### A screen of crystals of space group Cmc2_1 by minimum direct gap

The question is which of 15 crystals of space group Cmc2_1 has a minimum direct gap of 5.7 eV, within 0.2 eV. To answer it, the minimum direct gap is calculated with PBE in CP2K, one candidate after the other. Before these calculations, all structures were relaxed with PBEsol.

The table below lists the mean atomic mass of each candidate, which is already known.

| candidate | mean atomic mass (u) |
|---|---|
| HfSiO4 | 45.1 |
| Ag2GeS3 | 64.1 |
| NaSi2N3 | 20.2 |
| Y3GaO6 | 43.2 |
| TaAlO4 | 45.3 |
| Li2SiO3 | 15.0 |
| Si2P2O | 26.8 |
| YAl2N3 | 30.8 |
| Li2GeO3 | 22.4 |
| Si2As2O | 44.4 |
| K2S3 | 34.9 |
| Cs2Te3 | 129.7 |
| Li2PbO3 | 44.8 |
| ScTaO4 | 48.3 |
| Cs2S3 | 72.4 |

The choice here is guided by earlier results for crystals of space group Cmc2_1: a higher mean atomic mass mostly comes with a smaller minimum direct gap.

The search begins with YAl2N3. Its minimum direct gap is 2.5 eV. Since the value is too low, we turn to Li2SiO3, with a lower mean atomic mass of 15.0 u. The result is 5.6 eV. This crystal is the one that was looked for, and the search ends here.